Among 8 crystals that contain zinc, we seek one with an elastic constant C12 of 36 GPa within 4 GPa. The elastic constant C12 is calculated for one candidate at a time with PBE+D3(BJ) in GPAW 26.7.0. For each candidate, the formation energy has been determined in earlier calculations. These values are collected below.

| candidate | formation energy (eV/atom) |
|---|---|
| ZnSe (zinc blende) | −0.659 |
| ZnSe (wurtzite) | −0.654 |
| ZnSe2 (Pa-3) | −0.349 |
| NaZn3 (Cu3Au type) | 0.133 |
| ZnGeBr6 (R3) | −0.825 |
| ZnSe (P4/nmm) | −0.493 |
| ZnO (zinc blende) | −1.423 |
| ZnO (wurtzite) | −1.429 |

For crystals that contain zinc, prior data suggest that the formation energy and the elastic constant C12 move in opposite directions: a higher formation energy mostly coincides with a lower elastic constant C12. This relation is used to guide the search.

For the first candidate, ZnO (zinc blende), the calculation yields 125 GPa. The result being too high, the search proceeds to ZnSe2, whose formation energy of −0.349 eV/atom is higher. It returns 53 GPa. With the result too high, NaZn3 is selected for its higher formation energy (0.133 eV/atom). Its calculated value is 37 GPa. Accordingly, this is the crystal in question, and the search ends here.